# Using strain along [1-100] under uniaxial stress to adjust the uniaxial stress of LuAl3O6 (R3)

For LuAl3O6 (R3), the uniaxial stress depends on the strain along [1-100] under uniaxial stress. We look for the setting that gives -4.629 GPa, within 0.400 GPa, using PBE in the unnamed plane-wave code. The choice is restricted. Runs are possible at -1.6, -0.8, +0.8 and +1.6 %, and not at values in between.

A first calculation at +0.8 % gives 2.124 GPa. Here the result is too high. Since more stretching needs more tensile stress, we can tell where to look rather than guess. The next run uses -1.6 %, and it yields -4.519 GPa. That value is near enough to the target, so we stop after two runs.